## Pressure as a means of adjusting the mean nearest-neighbour distance of Ga3AlAs4 (P3m1)

The question was at which pressure the mean nearest-neighbour distance of Ga3AlAs4 (P3m1) comes to 2.4453 Å, within 0.0020 Å. We answered it with PBE calculations in GPAW. No setting other than 0, 1, 2, 3 and 4 GPa is accessible to the calculations.

The starting point was 2 GPa, which gave 2.4667 Å.
So far the result is too high. It is known that pressure usually brings the atoms closer together. The search therefore moves to 3 GPa. There the value is 2.4559 Å.
Drawing a straight line through the last two results gives about 4.0 GPa for the target. The closest setting available, 4 GPa, gave 2.4457 Å.
This meets the tolerance. In total, the search required three runs.